Our target is an elastic constant C11 of 119 GPa, with a tolerance of 10 GPa. The candidates are 12 crystals of two elements. We compute their elastic constants C11 one by one with vdW-DF-cx in SIESTA.

Earlier calculations give the volume per atom of each candidate. The table below lists these values.

| candidate | volume per atom (Å³) |
|---|---|
| AlN (wurtzite) | 10.6 |
| SiC (zinc blende) | 10.6 |
| GeS2 (I-42d) | 22.6 |
| HfTe2 (CdI2 type) | 29.8 |
| GeSe2 (CdI2 type) | 22.6 |
| HfSe2 (CdI2 type) | 24.3 |
| VRu (CsCl type) | 13.3 |
| Rh2Sb (antifluorite) | 18.3 |
| Cd2Pb (antifluorite) | 28.6 |
| InAs (zinc blende) | 29.1 |
| MgS (P6_3mc) | 23.4 |
| HfS2 (CdI2 type) | 21.8 |

Earlier results for crystals of two elements show a trend. Those with a larger volume per atom mostly have a lower elastic constant C11. We use this to guide the choice.

A first calculation for SiC yields an elastic constant C11 of 385 GPa. We are above the target. We therefore move to a larger volume per atom. The candidate HfSe2 has 24.3 Å³ and gives 125 GPa. The result agrees with the target 119 GPa within the tolerance. The search ends with this crystal after two runs.